The aim is the strain along [110] under uniaxial stress at which Ba4Sb2O (I4/mmm) has a uniaxial stress of 0.82 GPa (tolerance 0.20 GPa). Runs were done with r2SCAN in VASP. There are no runs outside -3, -1.5, +1.5 and +3 %, so intermediate settings cannot be checked.

The initial calculation at +3 % gives 1.70 GPa. The value so far is too high. Since more stretching needs more tensile stress, the next setting to try is -1.5 %, which gives -0.98 GPa. A straight line through the last two runs hits the target at about +1.5 %. The nearest available setting is +1.5 %, which gives 0.89 GPa. That is close enough to 0.82 GPa to be within the tolerance, so no further runs are needed.

Each run mentioned above is listed below, in the order it was performed.

```
strain (%)	uniaxial stress (GPa)
3	1.70
-1.5	-0.98
1.5	0.89
```